The question here is which of 10 crystals that contain chlorine has a minimum direct gap of 1.41 eV, within 0.10 eV. The minimum direct gap is calculated with PBE in CP2K, one candidate at a time. For each candidate, the formation energy from earlier calculations is as follows.

| candidate | structure | formation energy (eV/atom) |
|---|---|---|
| CsAu3PCl | P3m1 | -0.39 |
| RbK2BiCl6 | Fm-3m | -1.56 |
| K5Br2Cl3 | C2/m | -2.00 |
| Cs2AgBiCl6 | Fm-3m | -1.41 |
| Cs2YAuCl6 | Fm-3m | -1.80 |
| Rb4Br3Cl | Pm-3m | -1.88 |
| Na4Br3Cl | Pm-3m | -1.70 |
| Cs5ICl4 | P4/mmm | -1.86 |
| PtPbCl6 | R-3m | -0.76 |
| NaAg4Cl5 | C2/m | -0.79 |

For crystals that contain chlorine, earlier results suggest that a higher formation energy usually comes with a smaller minimum direct gap, and the search follows this.

1. The first candidate is Cs5ICl4, whose minimum direct gap comes out at 4.11 eV.
2. The value is too high, which points to a higher formation energy. The next choice, PtPbCl6 at -0.76 eV/atom, yields 1.49 eV.

So this is the crystal that was looked for, and no further candidates need to be checked.